# Search over biaxial strain in the (100) plane for the mean nearest-neighbour distance of AlGa3O6 (Cm)

Calculations with PBE in VASP 6.6.1 were used to find the biaxial strain in the (100) plane at which the mean nearest-neighbour distance of AlGa3O6 (Cm) came to 1.850 Å, to within 0.001 Å. Runs were available for -2.4, -1.6, -0.8 and 0 %, and only for these.

The run at 0 % came first and yielded 1.853 Å. It is known that stretching a crystal usually moves its atoms apart. With the value too high, −1.6 % was chosen next and gave 1.845 Å.

Taking a straight line through the previous two runs, the target lay at about −0.60 %. −0.8 % was the nearest setting available and gave 1.850 Å. The search ended here, since the result was within the tolerance.

The table below lists each run described above, in chronological order.

| strain (%) | mean nearest-neighbour distance (Å) |
|---|---|
| 0 | 1.853 |
| −1.6 | 1.845 |
| −0.8 | 1.850 |